Which of 10 crystals with the cubic Laves structure has a density of states near the Fermi level of 0.71 states/eV per atom, within 0.05 states/eV per atom? I calculate the density of states near the Fermi level with PBE in FLEUR MaX-R8.1, one candidate at a time.

I do not need to calculate the mean atomic mass. It is known for all candidates and listed here.

| candidate | mean atomic mass (u) |
|---|---|
| YAl2 | 47.6 |
| LuNi2 | 97.5 |
| In2Pb | 145.6 |
| HfAl2 | 77.5 |
| TiCo2 | 55.2 |
| LaSc2 | 76.3 |
| Au2Bi | 201.0 |
| CaRh2 | 82.0 |
| NbCo2 | 70.3 |
| LuAl2 | 76.3 |

Within crystals with the cubic Laves structure, the earlier data show that a higher mean atomic mass usually means a lower density of states near the Fermi level. This guides which crystal I look at next.

My first calculation is for In2Pb, and it gives 0.50 states/eV per atom. To bring the value up, I go to a crystal with a lower mean atomic mass: CaRh2 (82.0 u). It gives 1.09 states/eV per atom. That is too high, so I turn to a crystal with a higher mean atomic mass: LuNi2, whose mean atomic mass is 97.5 u. It gives 0.68 states/eV per atom. This candidate is the one I wanted, found after three runs.